The question addressed here is which of 8 crystals of space group Amm2 that contain nitrogen has an effective electron mass of 0.44 mₑ, within 0.01 mₑ. The effective electron mass is calculated with rVV10 in the unnamed code, one candidate at a time.

Values of the minimum direct gap, known from earlier calculations, are tabulated below for all candidates.

| candidate | minimum direct gap (eV) |
|---|---|
| GaInBN3 | 0.4 |
| AlGaBN3 | 2.0 |
| InB2PN2 | 0.5 |
| GaB2PN2 | 1.1 |
| B2PN | 1.4 |
| AlB2PN2 | 1.1 |
| AlBN2 | 2.6 |
| ScGaBN3 | 1.3 |

Within crystals of space group Amm2 that contain nitrogen, earlier results show a larger effective electron mass mostly accompanying a larger minimum direct gap, which guides the selection.

The first candidate is AlGaBN3, whose effective electron mass comes out as 0.34 mₑ. This is too low, so a crystal with a larger minimum direct gap is taken next: AlBN2, whose minimum direct gap is 2.6 eV. It gives 0.45 mₑ. This identifies the crystal sought, after two runs.